### Biaxial strain in the (0001) plane and the volume per atom of ZrHf2TeS5 (P3m1)

The task is to find the biaxial strain in the (0001) plane at which ZrHf2TeS5 (P3m1) has a volume per atom of 22.910 Å³, to within 0.040 Å³. Calculations with PBE+D3(BJ), run in VASP, are used for this. Runs can be carried out at 0, +0.8, +1.6 and +2.4 %, and at no other setting.

Starting at 0 %, the calculation gives 22.629 Å³. So far the value is too low. It is known that stretching a crystal usually gives it more volume. The search therefore moves to +0.8 %, with the result 22.907 Å³. This is within the tolerance, so the search ends.